### Finding the number of layers at which CdH2O2 (P-3m1) reaches a given band gap

Consider CdH2O2 (P-3m1). Calculations with r2SCAN in VASP are used to find the number of layers at which its band gap equals 2.59 eV, to within 0.02 eV. We start from structures that had already been relaxed with r2SCAN+rVV10. Only the settings 1, 2, 3 and 4 layers are open to calculation, so the search proceeds over this list alone.

The first run, at 3 layers, gives 2.46 eV. We are below the target and do not yet know the direction to move in, so we calculate at 2 layers as well and get 2.59 eV. Since this is close enough to the target of 2.59 eV, no further runs are needed.